To see where the minimum optical phonon frequency of Mg2TeSe (I-42d) comes to 56.4 cm⁻¹ within 0.4 cm⁻¹, I varied the biaxial strain in the (001) plane and calculated each case with PBEsol in the unnamed code. Any run I do has to be at one of -2.4, -1.2, 0, +1.2 and +2.4 %, as no other settings are possible.

Starting at 0 %, I got a value of 58.5 cm⁻¹. The value was above the target. Since a single run doesn't show the direction, I made a second one at -1.2 %, which gave 56.3 cm⁻¹. Close enough to the target, so I stopped here.